# Candidates among point defects in crystals that contain sulfur with a prescribed change in volume per atom

To find a crystal with a change in volume per atom of −3.847 % (tolerance 0.100 %) among 10 point defects in crystals that contain sulfur, we calculated candidates individually with PET-OMat-S+D3(BJ) in UPET. Below, the candidates are listed together with their distance to the site's neighbours, taken from earlier calculations.

```
candidate   crystal structure                                                                defect  mean distance to neighbours (Å)
MoS2                 P6_3/mmc  As-doped, +3.6% biaxial strain in the (0001) plane, cell of 24 atoms                            2.574
Mo2TeSe2S               P-3m1                                            Cl-doped, cell of 36 atoms                            2.468
Zr2SeS3                  P3m1                                             I-doped, cell of 24 atoms                            2.944
Ga2In2SeS3               P3m1  Hg-doped, +1.5% biaxial strain in the (0001) plane, cell of 32 atoms                            2.691
WSeS                    P-6m2                                            Sb-doped, cell of 36 atoms                            2.732
W2Mo2Se5S3               P3m1                                            In-doped, cell of 36 atoms                            2.680
SnSeS                    P3m1                                             N-doped, cell of 24 atoms                            2.191
Ga8Se5S3                 P3m1                                            Si-doped, cell of 48 atoms                            2.375
Ga2In2Se3S               P3m1    Ge-doped, +1% biaxial strain in the (0001) plane, cell of 32 atoms                            2.568
HfSeS                      Cm                                                              5.56% Sb                            2.870
```

Among point defects in crystals that contain sulfur, a larger distance to the site's neighbours has mostly gone with a larger change in volume per atom in earlier results. The search was guided by this relation.

We began with Ge-doped Ga2In2Se3S, whose change in volume per atom comes out as 0.239 %. Next, N-doped SnSeS was chosen for its smaller distance to the site's neighbours of 2.191 Å, since the previous value was too high. It yields −3.864 %. Accordingly, this is the crystal being sought, found after two runs.